I want the biaxial strain in the (100) plane that brings the in-plane stress of Al3GaO6 (Cm) to -3.197 GPa, within 0.600 GPa, and I find it through PET-MAD-S 1.6 calculations in UPET. Calculations can be run at -2, -1, +1 and +2 %, but not at values in between or beyond these.

At +1 %, the first calculation yields 2.837 GPa.

The value so far is too high. Since more stretching needs more tensile stress, I moved to -2 %, which gave -6.607 GPa.

The straight line through the last two results crosses the target at about -0.9 %. At the nearest setting, -1 %, I get -3.280 GPa.

This result is close enough to the target of -3.197 GPa, and I end the search after three runs.